For TlGe2AsN4 (I-4), the question was which pressure would bring the lattice parameter a to 5.37 Å, within 0.01 Å. Runs with LDA in SIESTA were made to settle it. Only 0, 2, 4 and 8 GPa were open to calculation, so the answer had to be chosen from among these values.

Starting at 0 GPa, we found 5.25 Å. With the first run at the end of the available range and its result too low, every remaining candidate lay on one side. We took 4 GPa next and obtained 5.29 Å. Moving the right way but not far enough, we took a further step to 8 GPa. It gave 5.37 Å. With the result inside the tolerance around the target of 5.37 Å, the search finished after three runs.